Searching crystals that contain scandium for a wanted band gap

Which of 11 crystals that contain scandium has a band gap of 1.0 eV, within 0.1 eV? To find out, we calculate the band gap with AM05 in VASP, one candidate at a time.

The table below lists the volume per atom for each candidate, taken from earlier calculations.

| candidate | structure | volume per atom (Å³) |
|---|---|---|
| Sc2CO | P-6m2 | 13.787 |
| ScAlInN3 | P3m1 | 10.693 |
| ScRu | CsCl type | 15.887 |
| ScHfN2 | P4/mmm | 11.161 |
| Sc3Ge2Cl | P-3m1 | 20.537 |
| ScTe | NiAs type | 24.632 |
| Y2Sc3AlN6 | Cm | 12.007 |
| ScAl4BN6 | P3m1 | 10.344 |
| ScAl2InN4 | P2/m | 10.065 |
| ScInN2 | R-3m | 11.864 |
| LaScO3 | cubic perovskite | 13.116 |

For crystals that contain scandium, earlier results show that the volume per atom and the band gap mostly move in opposite directions, so that a larger volume per atom goes with a smaller band gap. We used this trend to pick the next candidate. We start with ScAl2InN4. Its band gap is 1.8 eV. This is too high, so we next take a crystal with a larger volume per atom: Sc2CO, whose volume per atom is 13.787 Å³. It gives 0.0 eV. The last two results define a straight line, which meets the target at a volume per atom of about 11.719 Å³. Of the remaining candidates, ScInN2 with 11.864 Å³ is nearest to this, and it gives 1.0 eV. With this result the crystal meets the requirement, and the search stops.